### Finding a target effective hole mass among crystals of two elements

We look for a crystal with an effective hole mass of 0.39 mₑ, allowing 0.04 mₑ, among 11 crystals of two elements. One candidate at a time is calculated with SCAN in VASP.

Previous calculations provide the minimum direct gap of each candidate. They are listed in the table below.

```
candidate           minimum direct gap (eV)
AlSb (zinc blende)                      1.8
Cu2O (Pn-3m)                            0.8
PbTe (rock salt)                        0.9
WSe3 (P-42_1m)                          1.1
SnO2 (P4_2/nmc)                         1.7
CaCl2 (rutile)                          5.9
SiGe9 (Imm2)                            0.4
SiO2 (rutile)                           6.5
MgSe (rock salt)                        3.4
Si3P4 (P-43m)                           0.8
Si5Ge7 (Pm)                             0.7
```

Earlier data on crystals of two elements show a tendency that helps here. Those with a larger minimum direct gap mostly also have a larger effective hole mass, and the next candidate is chosen accordingly.

1. The first candidate is PbTe, with an effective hole mass of 0.11 mₑ.
2. Because this is too low, we try AlSb, which has a larger minimum direct gap (1.8 eV), and obtain 0.19 mₑ.
3. A linear estimate through the last two results gives a minimum direct gap of about 4.0 eV. Next is MgSe, with 3.4 eV, the closest among the remaining candidates. The result is 0.40 mₑ.

This crystal is the one that was looked for, so the search ends here.